The aim is to find a crystal among 10 point defects in crystals that contain chlorine whose change in volume per atom is 1.30 %, accurate to 0.20 %. Candidates are run one at a time with PBE in CP2K.

The distance to the site's neighbours of each candidate is already known from earlier calculations and is listed below.

<table>
<tr><th>candidate</th><th>crystal structure</th><th>defect</th><th>mean distance to neighbours (Å)</th></tr>
<tr><td>CaCdPCl</td><td>Pmm2</td><td>25% S</td><td>2.63</td></tr>
<tr><td>Y2PCl3</td><td>P4/mmm</td><td>S-doped, cell of 24 atoms</td><td>2.82</td></tr>
<tr><td>Cs2AgBiCl6</td><td>Fm-3m</td><td>Si-doped, cell of 40 atoms</td><td>2.31</td></tr>
<tr><td>AgCl</td><td>R-3m</td><td>25% S, −3% biaxial strain in the (111) plane</td><td>2.76</td></tr>
<tr><td>Rb3Mn2Cl7</td><td>I4/mmm</td><td>7.14% O</td><td>1.89</td></tr>
<tr><td>Zr2Ge2PCl</td><td>P4mm</td><td>N-doped, cell of 24 atoms</td><td>2.59</td></tr>
<tr><td>SrCl2</td><td>Pnnm</td><td>Br-doped, cell of 24 atoms</td><td>3.07</td></tr>
<tr><td>MnCrTl2Cl6</td><td>P4/mmm</td><td>8.33% O</td><td>1.85</td></tr>
<tr><td>Ca2AsCl</td><td>P3m1</td><td>Sc-doped, +1.5% biaxial strain in the (0001) plane, cell of 36 atoms</td><td>2.87</td></tr>
<tr><td>K2WCl6</td><td>Fm-3m</td><td>Cs-doped, cell of 36 atoms</td><td>3.65</td></tr>
</table>

The choice is guided by earlier results for point defects in crystals that contain chlorine, in which candidates with a larger distance to the site's neighbours mostly have a larger change in volume per atom.

1. A first calculation, for Sc-doped Ca2AsCl, yields a change in volume per atom of -0.55 %.
2. The value falls short of the target, which points to a larger distance to the site's neighbours. The next candidate is Br-doped SrCl2, with 3.07 Å, giving 1.02 %.
3. The result is too low. Choosing a larger distance to the site's neighbours, we take Cs-doped K2WCl6, whose distance to the site's neighbours is 3.65 Å, and get 2.38 %.

The search has ended without a match. Going by the results so far and the rule that guided the search, the crystal we are after should have a distance to the site's neighbours between 3.07 Å and 3.65 Å, but none of the untried candidates falls in that range. The nearest result was for Br-doped SrCl2, at 1.02 %.